Determination of the thickness of a film with (11-20) faces that yields a target mean nearest-neighbour distance in MgIn2N2 (R-3m)

Using VASP at the PBE level, we search for the thickness of a film with (11-20) faces at which the mean nearest-neighbour distance of MgIn2N2 (R-3m) equals 2.1495 Å within 0.0030 Å. Calculations could be carried out only at 5, 6.7, 8.3 and 10 Å.

An initial calculation at 10 Å yields 2.1718 Å. A result that is too high at the outermost setting leaves only one direction open. The subsequent run therefore used 8.3 Å, for which the value was 2.1662 Å. Moving further in the same direction, a run at 6.7 Å is performed, giving 2.1482 Å. With this result inside the tolerance, the search is complete after three runs in total.